Finding a crystal with a wanted band gap among crystals of space group P-4m2

We calculate the band gap of 8 crystals of space group P-4m2 with SCAN in GPAW, one candidate at a time, until one comes within 0.06 eV of 1.58 eV. For reference, the candidates and their formation energies from earlier calculations are:

| candidate | formation energy (eV/atom) |
|---|---|
| ZnBeS2 | -1.1026 |
| Al2SbAs | -0.3791 |
| HfSiC2 | -0.0807 |
| Al2Ga2As3P | -0.5242 |
| Si3Sn | 0.1409 |
| In2SbAs | -0.2380 |
| Al2Ga2SbAs3 | -0.3704 |
| B2SbAs | 0.1977 |

Earlier results for crystals of space group P-4m2 show that those with a higher formation energy mostly have a smaller band gap. This guides which candidate to try next.

To begin, we calculate B2SbAs and obtain 1.03 eV. The result is below the target. Next is HfSiC2, whose formation energy is lower at -0.0807 eV/atom, and it comes out at 0.00 eV. This did not go as the rule of thumb suggested: HfSiC2 took us further from the target, so there is more to it than the formation energy. Since we fell short, the next choice is Al2Ga2As3P, with a lower formation energy of -0.5242 eV/atom. Its result is 1.54 eV. This is the crystal we were looking for, and the search ends here.